At which share of Ga replaced by In does the density of Ga3AsP2 (Cc) come to 4.76 g/cm³, within 0.02 g/cm³? Calculations with r2SCAN in VASP answer this. Only the settings 0, 33.3, 66.7, 83.3 and 100 % are available for this search.

Starting at 66.7 %, the calculation gives 4.91 g/cm³. The value is too high, and a single run gives no direction, so the next run uses 100 %. It yields 5.00 g/cm³.

By a linear estimate from the last two runs, the target lies at about 11 %. At the nearest setting, 0 %, the result is 4.56 g/cm³. A straight line through the two latest results meets the target near 45 %. The closest available setting is 33.3 %, which gives 4.76 g/cm³. This result is close enough to 4.76 g/cm³, and the search ends after four runs.